The aim is to find which of 11 crystals of space group Fd-3m has an elastic constant C12 of 101.18 GPa, within 3.00 GPa. The elastic constant C12 is calculated for one candidate at a time with MACE-MPA-0 in MACE. The formation energy of each candidate, known from earlier calculations, is listed in the following table.

```
candidate  formation energy (eV/atom)
Lu2Sn2O7                      -2.7572
Ta2Ge2O7                      -2.2788
RbOs2S6                       -0.1810
Ta2Zn2O7                      -2.3252
Lu2Si2O7                      -3.3122
Sn2As2O7                      -1.2589
Ta2Cd2O7                      -2.4188
Sc2Sn2O7                      -2.5550
RbOs2Se6                      -0.1151
Lu2Ge2O7                      -2.8161
AuO2                           0.0872
```

Earlier results for crystals of space group Fd-3m show that a higher formation energy mostly goes with a lower elastic constant C12. This tendency guided the choice of candidates. The first calculation, for RbOs2S6, yields an elastic constant C12 of 48.41 GPa. To raise the result, a candidate with a lower formation energy is selected: Ta2Ge2O7 (-2.2788 eV/atom), giving 102.03 GPa. This crystal is therefore the one sought.